The question is which of 10 crystals that contain aluminium reaches a formation energy of −0.671 eV/atom, give or take 0.090 eV/atom. Each candidate gets its own PBEsol calculation in VASP.

From earlier calculations we already know the volume per atom for every candidate. The table lists them.

```json
[
  {"candidate": "Ti3Al", "structure": "P6_3/mmc", "volume per atom (Å³)": 16.09},
  {"candidate": "Al2B2SbAs3", "structure": "Cm", "volume per atom (Å³)": 19.08},
  {"candidate": "Ta6AlSiC4", "structure": "P-6m2", "volume per atom (Å³)": 12.87},
  {"candidate": "ScAlGa2N4", "structure": "Cmmm", "volume per atom (Å³)": 9.60},
  {"candidate": "Sr2AlSbO6", "structure": "Fm-3m", "volume per atom (Å³)": 11.75},
  {"candidate": "Al2GaIn3N6", "structure": "P31m", "volume per atom (Å³)": 13.06},
  {"candidate": "Al7Cu", "structure": "Pmmm", "volume per atom (Å³)": 15.47},
  {"candidate": "YScAl2N4", "structure": "Pmmm", "volume per atom (Å³)": 10.91},
  {"candidate": "ScAl", "structure": "CsCl type", "volume per atom (Å³)": 18.73},
  {"candidate": "TiAl2PbO6", "structure": "P4/mmm", "volume per atom (Å³)": 9.95}
]
```

For crystals that contain aluminium, a larger volume per atom has mostly gone with a higher formation energy in earlier results, so that's a useful guide here. Our first calculation is for Al2GaIn3N6, and it gives −0.525 eV/atom. The value being too high, the search turns to Ta6AlSiC4, which has a smaller volume per atom (12.87 Å³). Its calculated value is −0.618 eV/atom. So the search stops here: this crystal is the one, found after two runs.